**Search among crystals with the half-Heusler structure for a wanted lattice parameter a**

The aim is to identify, among 11 crystals with the half-Heusler structure, one with a lattice parameter a of 6.270 Å (within 0.050 Å), calculating candidates one after another with PET-OMat-S in UPET. The table that follows gives the mean atomic mass of each candidate, known in advance.

| candidate | mean atomic mass (u) |
|---|---|
| InAuBi | 173.6 |
| CoPdSi | 64.5 |
| DyPtBi | 188.9 |
| ZrPdGe | 90.1 |
| TiPdSi | 60.8 |
| FeNiSb | 78.8 |
| ZnHgAs | 113.6 |
| HfAlAu | 134.1 |
| CoPtSi | 94.0 |
| InPtSn | 142.9 |
| HfTiSi | 84.8 |

In earlier results for crystals with the half-Heusler structure, a higher mean atomic mass usually came with a larger lattice parameter a. Candidates were selected with this in mind.

For TiPdSi, the first candidate, the result is 5.874 Å. Below target. Next is CoPtSi, chosen for its higher mean atomic mass (94.0 u), with the result 5.512 Å. This step, to CoPtSi, took the result away from the target despite the rule of thumb, and the mean atomic mass is therefore not all that matters. Since the value falls short, a candidate with a higher mean atomic mass comes next. That is InAuBi (173.6 u), which gives 6.905 Å. A linear estimate from the last two results places the target near a mean atomic mass of 137.3 u, so HfAlAu, at 134.1 u the closest among those left, is calculated next. It yields 6.282 Å. For HfAlAu, the value of 6.282 Å agrees with 6.270 Å within the tolerance.